Screening crystals that contain gallium for a set value of elastic constant C12

Goal: find which of 15 crystals that contain gallium has an elastic constant C12 of 129 GPa, within 5 GPa. Candidates are calculated one at a time with r2SCAN+D3(BJ) in the unnamed plane-wave code. Earlier calculations have already provided the mean nearest-neighbour distance of every candidate:

```
candidate	mean nearest-neighbour distance (Å)
Ga2TeSe (P-6m2)	2.50
Al3Ga2InN6 (P31m)	1.92
YSc2GaN4 (I4/mmm)	2.17
GaGeTe3 (P-31m)	2.59
GaSe (R3m)	2.44
Al3Ga2InP6 (P31m)	2.37
YScGaN3 (P3m1)	2.24
Ga4Se3S (P3m1)	2.42
Ga2TeSe (R3m)	2.50
ScGaIn2O6 (R3)	2.02
ScGaAu2O4 (P-3m1)	2.05
Ga2SeS (P-6m2)	2.39
GaInCu2O4 (P-3m1)	1.90
GaAlN2 (R-3m)	2.04
Sc3ZnGaCdO8 (R3m)	2.03
```

Among crystals that contain gallium, a larger mean nearest-neighbour distance has mostly gone with a lower elastic constant C12 in earlier results, and the choice follows this.

We start with ScGaAu2O4. Its elastic constant C12 comes out as 94 GPa. Too low. We move to a smaller mean nearest-neighbour distance and take Al3Ga2InN6 (1.92 Å), which gives 135 GPa. This is too high, so next is a crystal with a larger mean nearest-neighbour distance: ScGaIn2O6, with 2.02 Å. It gives 167 GPa. ScGaIn2O6 breaks the rule of thumb, moving the result away from the target. So mean nearest-neighbour distance is not all that counts, and the search goes on. Since the value is too high, we pick GaAlN2, whose mean nearest-neighbour distance is larger at 2.04 Å. The result is 130 GPa. The target of 129 GPa is met, and the search ends with this crystal.